Results of the maximum zone-centre phonon frequency without LO shift search over crystals that contain indium

The question was which of 13 crystals that contain indium has a maximum zone-centre phonon frequency without LO shift of 350.00 cm⁻¹, within 20.00 cm⁻¹. I calculated the maximum zone-centre phonon frequency without LO shift one candidate at a time with WC in SIESTA.

Here are the known values of the mean atomic mass for all the candidates.

| candidate | structure | mean atomic mass (u) |
|---|---|---|
| LaIn3 | Cu3Au type | 121 |
| CuInS2 | P-4m2 | 61 |
| AlInCu2O4 | P-3m1 | 42 |
| CaIn2C2 | P2/m | 59 |
| In4Sb3P | P-4m2 | 107 |
| InAuSn2 | P-3m1 | 137 |
| AlInSbP | P-4m2 | 74 |
| CaIn3 | Cu3Au type | 96 |
| GaInSbP | Pmm2 | 84 |
| GaInN2 | R3m | 53 |
| GaIn2SbAs2 | Imm2 | 95 |
| In2SbAs | R3m | 107 |
| Al3In | P-6m2 | 49 |

Among crystals that contain indium, a higher mean atomic mass has mostly gone with a lower maximum zone-centre phonon frequency without LO shift in earlier results. That steered which candidate I picked next. LaIn3 came first and gave 138.85 cm⁻¹. With the result too low, GaIn2SbAs2 came next because of its lower mean atomic mass (95 u). It gave 248.84 cm⁻¹. The last two results, joined by a straight line, point to a mean atomic mass of about 71 u. Among those left, AlInSbP is closest with 74 u. Its result was 375.77 cm⁻¹. A straight line through the last two results puts the target at a mean atomic mass of about 78 u. Of the candidates left, GaInSbP comes nearest (84 u), and it gave 302.66 cm⁻¹. Unfortunately, the search ended without finding it. What the results and the search rule point to is a mean atomic mass between 74 u and 84 u, and there is no untested candidate left in that range. The closest value was that of AlInSbP, at 375.77 cm⁻¹.